**SiO2 (I-42d): adjusting pressure to reach a required minimum direct gap**

At which pressure does the minimum direct gap of SiO2 (I-42d) reach 6.87 eV, within 0.04 eV? This is answered by calculations with r2SCAN in GPAW 26.7.0. For this question, the available settings are 0, 2, 4 and 8 GPa only.

The search starts at 4 GPa. The result there is 7.12 eV.

The value is too high. To learn which way it moves, a second run is made at 8 GPa, and the result is 7.46 eV.

Since the last step led away from the target, the next run is at 2 GPa, on the other side. It yields 6.89 eV.

Since this value is within the tolerance, no further run is needed. In total, the search took three runs.